## Search over the biaxial strain in the (001) plane for a desired band gap of VClO (Pmmn)

This search looks for the biaxial strain in the (001) plane that brings the band gap of VClO (Pmmn) to 0.27 eV, with a tolerance of 0.01 eV, using LAK calculations run in VASP. The geometries were taken from an earlier relaxation with r2SCAN+D3(BJ). The available settings for this search are -2.4, -1.6, -0.8 and 0 %, so the answer has to be taken from these alone.

Starting at 0 %, we obtain 0.40 eV. With the first run at the extreme setting and its value too high, there is no room to move outward. The search proceeds with -0.8 % and obtains 0.36 eV. From a straight line through the latest two values, the target falls at roughly -2.60 %. Running the nearest setting, -2.4 %, gives 0.27 eV. This is within the tolerance of the target, so the search ends here.